**Search among single layers for a prescribed electron affinity**

From a set of 11 single layers, a crystal with an electron affinity of 4.232 eV, within 0.050 eV, is to be found by successive LDA calculations with Quantum ESPRESSO. Prior to these calculations, all structures were relaxed with r2SCAN.

Below, the candidates are given with the band gap known from earlier calculations.

```
candidate      band gap (eV)
TiS3                   0.166
HfTe2I2                1.077
ZrNCl                  1.881
MoSeS                  1.499
Sb2AsPS8               0.919
NbS2I2                 1.449
SbBrO                  1.698
Al4GaInTe3Se3          1.775
YTe2I2                 1.050
Zn3NiBr8               0.678
SiP                    1.719
```

In previous results for single layers, the band gap and the electron affinity tend to move in opposite directions, so a larger band gap is taken to indicate a smaller electron affinity when candidates are selected.

TiS3 is calculated first and gives 5.378 eV. Since this result is too high, a crystal with a larger band gap is selected next: HfTe2I2, with 1.077 eV, which gives 4.428 eV. From a straight line through the two most recent results, a band gap of about 1.265 eV is expected to meet the target. NbS2I2 (1.449 eV) comes closest among those left and gives 4.272 eV. This crystal is therefore the one sought, and the search was ended after three runs.